Which of 12 crystals that contain ruthenium has a density of 10.655 g/cm³, within 0.100 g/cm³? The density is calculated with PBEsol in GPAW 26.7.0 for one candidate at a time. Each candidate's mean atomic mass is known beforehand and appears in the table below.

```
candidate           mean atomic mass (u)
AlCoAgRu (F-43m)                      74
NiRu (CsCl type)                      80
PtRuSiGe (Pm)                         99
Ru4Si3Ge (Pm)                         70
TiRuPb2O6 (P4/mmm)                    66
Al2PtRu (P4/mmm)                      88
NiCu2Ru2 (Immm)                       78
AlRuBi2O6 (Fm-3m)                     64
VRuCN (P3m1)                          45
CoRu (P4/nmm)                         80
Ni2RuGe6 (P-3m1)                      73
RuB2 (Pmmn)                           41
```

Among crystals that contain ruthenium, a higher mean atomic mass has mostly gone with a higher density in earlier results, and this guides the search.

The first candidate is RuB2, and its density comes out as 7.681 g/cm³. That is too low, so a crystal with a higher mean atomic mass comes next: AlCoAgRu, whose mean atomic mass is 74 u. It gives 8.995 g/cm³. With the result below the target, Al2PtRu is chosen for its higher mean atomic mass of 88 u. It gives 10.695 g/cm³. The crystal thus meets the target within the tolerance, and the search ended.